# The change in volume per atom of point defects in crystals that contain titanium and the search for a match

Which of 15 point defects in crystals that contain titanium has a change in volume per atom of 2.640 %, within 0.100 %? We calculate the change in volume per atom for one candidate at a time, with PBEsol in VASP 6.6.1. Past calculations have worked out the distance to the site's neighbours for each of these crystals. The table below collects them.

| candidate | crystal structure | defect | mean distance to neighbours (Å) |
|---|---|---|---|
| TiTaNbC3 | P3m1 | 8.33% P | 2.37 |
| TiRu5W4 | P4/mmm | 25% Ta | 2.80 |
| TiSi2 | Cmcm | 5% Ge | 2.77 |
| TiZn3 | Cu3Au type | 25% Zr | 2.80 |
| ZrTi4N5 | I4/m | O-doped, cell of 30 atoms | 2.24 |
| TiNiSi | Pnma | 12.5% Ga | 2.50 |
| TiNiSi2 | Pmmm | Hf-doped, cell of 32 atoms | 2.69 |
| Ti3Nb3Al2C4 | P3m1 | 8.33% N | 2.15 |
| TiNbO4 | Imm2 | 25% N | 1.96 |
| Ti3WSi8 | Amm2 | In-doped, cell of 36 atoms | 2.63 |
| Ti2GaC | P6_3/mmc | 25% B | 2.15 |
| Ti2TaWN4 | P3m1 | C-doped, cell of 32 atoms | 2.17 |
| TiCd | P4/nmm | 12.5% Pb | 3.05 |
| TiSi | Cmmm | 12.5% Hf | 2.79 |
| Hf2Ti2VN5 | I4mm | 10% C | 2.17 |

Earlier results give a useful hint, at least for point defects in crystals that contain titanium. The distances to the site's neighbours and changes in volume per atom mostly move together. So a candidate with a larger distance to the site's neighbours likely has a larger change in volume per atom.

For In-doped Ti3WSi8, the first candidate, the change in volume per atom is 1.716 %. Too low. TiRu5W4 with 25% Ta has a larger distance to the site's neighbours, namely 2.80 Å, so it comes next. It gives 1.226 %. TiRu5W4 with 25% Ta breaks the rule of thumb. Its result is further from the target. Other things besides the distance to the site's neighbours matter. The search continues. To bring the value up, we need a larger distance to the site's neighbours. TiCd with 12.5% Pb has 3.05 Å and gives 2.585 %. That matches the target of 2.640 %. The search ends here, after three runs.